At what share of Al replaced by Sc does AlN (P4_2/mnm) reach a lattice parameter c of 3.158 Å, to within 0.020 Å? To find out, we run PBEsol calculations in VASP at several settings. Only the following settings are available for runs: 0, 25, 50, 75 and 100 %.

The first run, at 100 %, gives 3.601 Å. With the first run at the end of the range already too high, every remaining candidate lies on one side. The workflow picks 75 % and obtains 3.402 Å. Drawing a straight line through the last two points puts the target near 44 %. We run at 50 %, the closest setting we can use, and get 3.284 Å. A straight line through the last two runs reaches the target at about 23 %. The nearest available setting is 25 %, which gives 3.195 Å. We keep going the same way, now to 0 %, since the last step did not reach the target. The result is 3.109 Å. Neither 0 % nor 25 % gives a result within the tolerance, although the target 3.158 Å lies between them and no setting sits in between. We report 25 % as the closest, with 3.195 Å. Drawing a straight line between the two results suggests the target would be reached near 14 %.